Using MACE 0.3.16 with MACE-MPA-0, we search for the pressure at which the change in volume per atom of In2CdGeO6 (P-6m2) equals -8.8 % within 0.3 %. Calculations can only be run at the following settings: 2.5, 5, 7.5 and 10 GPa.

At 7.5 GPa, the first calculation gives -7.3 %. The value is too high. A second run, at 5 GPa, is needed to see which direction helps, and it gives -5.5 %. A straight line through the last two runs reaches the target at about 9.6 GPa. The nearest available setting is 10 GPa, which gives -8.9 %. This result is close enough to the target, so no further runs are needed.